Among 10 crystals of space group Cm, one with a minimum direct gap of 2.346 eV is wanted, to within 0.100 eV. The minimum direct gap is obtained for each candidate in turn with PBE, using GPAW. The structures used had previously been relaxed with PBEsol. Known values of mean atomic mass for the candidates are as follows.

```
candidate    mean atomic mass (u)
Na2IBrO6                    34.88
Rb2IBrO6                    47.37
K2IBrO6                     38.10
In2Sb2Te3S3                 95.21
Si12Ge3Sn                   42.10
Li3AuH4O4                   23.82
LuGa2InO6                   52.52
Ga2InP3                     57.86
AlIn3N4                     53.43
Hg3PbTe4                   164.92
```

In earlier results for crystals of space group Cm, a smaller minimum direct gap was mostly found where the mean atomic mass was higher. This relation, limited to crystals of space group Cm, is used to select candidates.

The first calculation, for Rb2IBrO6, yields 2.768 eV. Since the result exceeds the target, Ga2InP3 is chosen next for its higher mean atomic mass of 57.86 u. Its value is 1.178 eV. Joining the last two results by a straight line gives a mean atomic mass of about 50.15 u for the target. LuGa2InO6, with 52.52 u, is the closest of those remaining and gives 2.030 eV. The search ends here without a result. By the rule applied and the data gathered, the mean atomic mass of the wanted crystal ought to lie between 47.37 u and 52.52 u. No remaining candidate has a value in this window. The closest approach was 2.030 eV, for LuGa2InO6.